The thickness of a film with (10-10) faces at which Ta2C (CdI2 type) reaches a target mean nearest-neighbour distance

Runs with r2SCAN in VASP are used to determine the thickness of a film with (10-10) faces at which Ta2C (CdI2 type) has a mean nearest-neighbour distance of 2.144 Å, within 0.002 Å. The settings open to calculation are limited to 5.4, 8, 10.7 and 13.4 Å.

Starting at 10.7 Å, the result is 2.155 Å. This lies above the target. To establish the direction, a second run is carried out at 5.4 Å, which gives 2.120 Å. With the target between the values found at 5.4 Å and 10.7 Å, the next run is made at 8 Å, giving 2.145 Å. This lies within the tolerance, so the search ends here.